# Finding the biaxial strain in the (10-10) plane that gives ScInN2 (R-3m) a chosen minimum direct gap

At which biaxial strain in the (10-10) plane does the minimum direct gap of ScInN2 (R-3m) reach 2.56 eV, within 0.03 eV? Calculations with PBEsol in SIESTA answer this. Runs are possible only at -2, -1, 0, +1 and +2 %.

The search starts at 0 %. The result is 2.40 eV. This is too low. One run does not show which way to go, so a second run follows at -1 %. It gives 2.49 eV.

A straight line through the last two runs reaches the target near -1.8 %. The nearest available setting is -2 %, which gives 2.56 eV. The result is close enough to the target. No further runs are needed.